## Matching a required maximum zone-centre phonon frequency without LO shift within crystals of space group I-42d

This memo covers a search through 13 crystals of space group I-42d for a maximum zone-centre phonon frequency without LO shift of 740.85 cm⁻¹, with a tolerance of 20.00 cm⁻¹. I run PET-OMat-S calculations in UPET 0.3.1 on one candidate at a time.

I collected the volume per atom of the candidates from earlier calculations in the following table.

```
candidate	volume per atom (Å³)
KNiO2	15.30
AlAgSe2	25.28
GeSn2N4	13.99
AlAuTe2	30.89
AgGaS2	22.11
LiInS2	23.33
Ga2SnTe	31.43
MgHgS2	24.90
SiSnC2	13.10
Sc2GeTe	32.45
CuGeP2	19.09
InCuTe2	31.17
ZnSnP2	23.21
```

Earlier results for crystals of space group I-42d show that those with a larger volume per atom mostly have a lower maximum zone-centre phonon frequency without LO shift. This relation guides the choice among the candidates. I began with AlAuTe2. Its maximum zone-centre phonon frequency without LO shift comes out as 291.66 cm⁻¹. The value lies below the target, which points to a smaller volume per atom. The next candidate is KNiO2, with 15.30 Å³, and it yields 696.51 cm⁻¹. From the last two runs, a straight line reaches the target at a volume per atom of about 13.59 Å³. I took GeSn2N4 (13.99 Å³), the nearest one left, and got 745.52 cm⁻¹. That matches the target of 740.85 cm⁻¹, and the search ends after three runs.